Question: which of 12 crystals of two elements reaches a net spin moment per atom of 2.1 μB, to within 0.1 μB? Candidates are run one after another with PW91 in PySCF. Before these calculations, all structures had been relaxed with PBEsol. Earlier calculations give the density of states near the Fermi level of each candidate, listed below.

| candidate | DOS within 0.2 eV of the Fermi level (states/eV per atom) |
|---|---|
| GdP (rock salt) | 0.12 |
| Mn3Pt (Cu3Au type) | 1.12 |
| GdN (rock salt) | 0.05 |
| FeNi (P4/mmm) | 0.59 |
| MnSe (NiAs type) | 0.60 |
| MnS (NiAs type) | 0.64 |
| VSn2 (P6_422) | 0.57 |
| GdAs (rock salt) | 0.12 |
| Fe3Pt (Cu3Au type) | 1.06 |
| Ni3Pt (Cu3Au type) | 1.51 |
| SmS (rock salt) | 0.58 |
| MnTe (NiAs type) | 0.84 |

In earlier results for crystals of two elements, the ones with a higher density of states near the Fermi level have mostly had a smaller net spin moment per atom. We use this to pick the next candidate.

The search begins with Ni3Pt, at 0.6 μB. The result is below the target, so the next candidate should have a lower density of states near the Fermi level. Fe3Pt, with 1.06 states/eV per atom, comes out at 2.1 μB. That fits, so the search stops with this crystal.